Aim: among 14 crystals that contain gallium, find one with a density of 3.8 g/cm³, within 0.5 g/cm³. Candidates are calculated one by one with PBEsol in the unnamed code. Each candidate's mean atomic mass is already available:

```
candidate	structure	mean atomic mass (u)
GaP	I-4m2	50.35
GaIn3N4	Pm	58.78
GaIn7As8	F-43m	92.05
Ga8Sb5As3	R3m	86.96
AlGaAsN	P3m1	46.41
Ga2Se3	Cc	75.27
GaSb	rock salt	95.74
Ta2GaC	P6_3/mmc	110.91
V3Ga	Pm-3n	55.64
GaPt3	Cu3Au type	163.74
GaAl3N4	Pm	25.84
GaSb	I-4m2	95.74
GaAs	P4_2/mnm	72.32
GaIr	CsCl type	130.97
```

For crystals that contain gallium, mean atomic mass and density have mostly risen together in earlier results: a higher mean atomic mass, a higher density. Candidates are picked accordingly.

Run 1: GaSb (rock salt). Result 6.9 g/cm³. A lower mean atomic mass should lower the result. Candidate GaAs (72.32 u) gives 5.0 g/cm³. Linear estimate from the last two results: mean atomic mass about 57.53 u. Closest remaining candidate GaIn3N4 (58.78 u) gives 6.8 g/cm³. Against the rule of thumb, GaIn3N4 lands further from the target. The mean atomic mass alone does not decide the result. Since the value is above the target, GaAl3N4 follows, with its lower mean atomic mass of 25.84 u. It gives 4.0 g/cm³. The target was 3.8 g/cm³, and this crystal meets it. Search stopped after four runs.